## Searching films that contain arsenic for a target work function

We want to find, among 13 films that contain arsenic, one with a work function of 4.091 eV, give or take 0.070 eV. Candidates are calculated one after another with PBE in Quantum ESPRESSO.

We already have the mean nearest-neighbour distances of all the candidates from earlier work:

| candidate | crystal structure | film | mean nearest-neighbour distance (Å) |
|---|---|---|---|
| BaNiCuAs2(100) | I-4m2 | 8.4 Å | 2.55 |
| Nb3AsP2(010) | Imm2 | 10.1 Å | 2.50 |
| Cs2ZrAsP(010) | Immm | 8.0 Å | 2.96 |
| MnCoAs2(100) | Pmn2_1 | 6.9 Å | 2.33 |
| BaCuRuAs2(100) | I-4m2 | 6.2 Å | 2.56 |
| Ga3AsN2(100) | I-4m2 | 3.5 Å | 1.96 |
| LiFeAs(100) | P4/nmm | 3.8 Å | 2.43 |
| B4AsPN2(11-20) | R3m | 4.5 Å | 1.62 |
| YAs(001) | rock salt | 11.7 Å | 2.87 |
| BaRu2As2(101) | I4/mmm | 7.9 Å | 2.62 |
| AlGa2As2N(100) | I-4m2 | 5.7 Å | 2.21 |
| Cu4SbAs(001) | – | 12 Å, As at the surface | 2.56 |
| TaAsP(110) | C2/m | 12.3 Å | 2.55 |

The choice is guided by earlier results for films that contain arsenic, in which candidates with a larger mean nearest-neighbour distance mostly have a smaller work function. Starting with Cu4SbAs(001), the result is 4.495 eV. This is above the target, so we move to a crystal with a larger mean nearest-neighbour distance, namely YAs(001) (2.87 Å), which gives 3.965 eV. The value falls short of the target, which points to a smaller mean nearest-neighbour distance. The next candidate is BaRu2As2(101), with 2.62 Å, giving 4.119 eV. This is the crystal in question, found after three runs.